A screen of crystals that contain germanium by mean nearest-neighbour distance

This part of the data set asks which of 10 crystals that contain germanium has a mean nearest-neighbour distance of 2.5508 Å, within 0.0300 Å. The mean nearest-neighbour distance is calculated for one candidate at a time with PET-OMat-S in UPET. Below, the candidates are listed with their mean atomic mass, which did not need to be calculated for the search.

| candidate | mean atomic mass (u) |
|---|---|
| Si2GeSn (P-4m2) | 61.88 |
| MnCoNiGe (F-43m) | 61.30 |
| W2Si3Ge (P2/m) | 87.43 |
| Hf4AlGeC2 (P-6m2) | 104.70 |
| Si7Ge8Sn (P-4m2) | 56.02 |
| Si4GeSnO12 (C2) | 27.54 |
| HfSi3Ge2C2 (P3m1) | 54.00 |
| Hf3Ge2SnC2 (P3m1) | 102.93 |
| ScGeBiTe4 (Cmme) | 119.57 |
| ScAuGe (P4_2/mmc) | 104.85 |

Earlier results for crystals that contain germanium show that those with a higher mean atomic mass mostly have a larger mean nearest-neighbour distance. This guides the choice of candidates.

1. First, Hf4AlGeC2 is calculated. Its mean nearest-neighbour distance is 2.4400 Å.
2. To bring the result up, the search picks a crystal with a higher mean atomic mass: ScGeBiTe4 (119.57 u). It gives 2.9632 Å.
3. Drawing a straight line through the last two points gives a mean atomic mass of roughly 107.85 u for the target, and the nearest remaining candidate, ScAuGe (104.85 u), yields 2.8098 Å.

The search ends here without a match. Judging by the results so far and by the rule that guided the search, the wanted crystal should have a mean atomic mass between 104.70 u and 104.85 u, but none of the untried candidates lies in that range. The closest result was that of Hf4AlGeC2, at 2.4400 Å.